To find the biaxial strain in the (001) plane at which PaYO4 (I4_1/amd) has a static permittivity of 26.83 (within 0.40), I ran PBEsol calculations in the unnamed plane-wave code. Calculations can only be done at 0, +1.5, +3 and +4.5 %.

At 0 %, the first calculation gives 22.35. The opening run was at the limit of the settings and gave too low a value. All other settings are therefore on the same side, and +3 % came next. It returned 27.02. The value is acceptably close to 26.83, so no further runs are needed.